At which shear strain between [001] and [100] does the minimum direct gap of MgSiAs2 (I-42d) come to 1.47 eV, within 0.01 eV? Calculations with SCAN in VASP answer the question. Runs exist only at the following settings: 0, +1.8, +3.6 and +5.4 %.

At 0 %, the first calculation yields 1.49 eV. A value that is too high at the outermost setting leaves only one direction open. The search therefore tries +3.6 % next and obtains 1.41 eV.

Since the results at 0 % and +3.6 % bracket the target, we run at +1.8 %, which lies in between, and obtain 1.47 eV. With this result inside the tolerance, the search is complete.